We seek, among 12 crystals that contain gallium, a crystal whose density of states near the Fermi level is 0.26 states/eV per atom, to within 0.01 states/eV per atom. Candidates are calculated one after another with r2SCAN in VASP.

Previous calculations supply the mean nearest-neighbour distance for all candidates. They are listed below.

```
candidate,mean nearest-neighbour distance (Å)
GaAuSe2 (P-3m1),2.704
AlGaInP3 (I4mm),2.433
Nb6GaPt (Pm-3),2.633
GaAuSi (half-Heusler),2.607
TiMn2Ga5 (I4/mmm),2.620
Ga2In2AsN3 (Pm),2.031
Ga2AsN (P3m1),2.095
GaCuS2 (P4/mmm),2.473
BeGaPt2 (Heusler),2.583
Ga2CdSnO6 (P-6m2),2.015
Ga3Ni2 (P-3m1),2.421
LuGa3 (Cu3Au type),2.949
```

Among crystals that contain gallium, a larger mean nearest-neighbour distance has mostly gone with a higher density of states near the Fermi level in earlier results. The search uses this to choose among the candidates. The first candidate is Ga2In2AsN3. Its density of states near the Fermi level comes out as 0.10 states/eV per atom. Since the value is too low, the next candidate should have a larger mean nearest-neighbour distance. For Ga2AsN (2.095 Å), the result is 0.10 states/eV per atom. The next candidate, Ga3Ni2, has a larger mean nearest-neighbour distance of 2.421 Å, since the last result was too low. It gives 0.26 states/eV per atom. The tolerance is satisfied. The search ends with this crystal.